Picking a crystal with a given formation energy from crystals of space group C2

This search goes through 9 crystals of space group C2 to find one with a formation energy of −0.3171 eV/atom, within 0.0200 eV/atom. The formation energy is calculated for one candidate at a time, using PBE in VASP.

The table below lists the mean nearest-neighbour distance for each candidate, as found in earlier calculations.

| candidate | mean nearest-neighbour distance (Å) |
|---|---|
| Al2B3P5 | 2.069 |
| Al3Ga2InSb6 | 2.705 |
| TiVSi3Ge | 2.528 |
| Al6Sb2AsP3 | 2.463 |
| Al3GaIn2Sb6 | 2.722 |
| Mg2Te3C2O3 | 1.691 |
| Nb8AsP7 | 2.537 |
| Ti2Si3Ge | 2.569 |
| InAgTeS | 2.634 |

To choose among the candidates, we lean on earlier results for crystals of space group C2. In those, a larger mean nearest-neighbour distance mostly came with a higher formation energy.

The first candidate is Al3GaIn2Sb6, and its formation energy comes out as −0.1415 eV/atom.

The result is above the target, so we move to a smaller mean nearest-neighbour distance and try TiVSi3Ge, at 2.528 Å. It gives −0.4273 eV/atom.

Drawing a straight line through the last two points, the target should be near a mean nearest-neighbour distance of 2.603 Å. We take InAgTeS (2.634 Å), the nearest one left, and get −0.3278 eV/atom.

This is close enough to the target of −0.3171 eV/atom, so the search ends with this crystal after three runs.